The aim is to identify which of 14 crystals that contain nickel has a longitudinal speed of sound of 4.56 km/s, within 0.06 km/s. The longitudinal speed of sound is calculated for one candidate at a time with PET-OMat-S in UPET 0.3.1. The table below lists the candidates together with their mean atomic mass, which is available beforehand.

```
candidate	structure	mean atomic mass (u)
NiPdPtSi	Pmc2_1	97.1
Al2Ni3Cu3	Pmm2	52.6
FeNi2Pt	P-3m1	92.1
CdNiS2	R3m	58.8
MnFe7CoNi5	P4mm	57.0
Al2NiAg	P-6m2	55.1
In4Ni5Sn	Cm	87.1
Ni2PtRuSi2Ge2	Pm	76.9
Ni6Cu2C	Fm-3m	54.6
Zr2NiAg	P4/mmm	87.3
Ni2PtIrSi4	Pm	77.1
Ta8NiPt3	P422	174.3
NiS	P4_2/mmc	45.4
HfNi2PtSi4	Pm	75.4
```

In earlier results for crystals that contain nickel, the mean atomic mass and the longitudinal speed of sound mostly move in opposite directions: a higher mean atomic mass goes with a lower longitudinal speed of sound. This trend is used in selecting the next candidate.

Starting with Ni2PtIrSi4, a value of 5.54 km/s was obtained. As the last result is too high, NiPdPtSi, with a higher mean atomic mass (97.1 u), was calculated next and gave 4.50 km/s. The result lies within the tolerance, and the crystal is taken as the one that was looked for.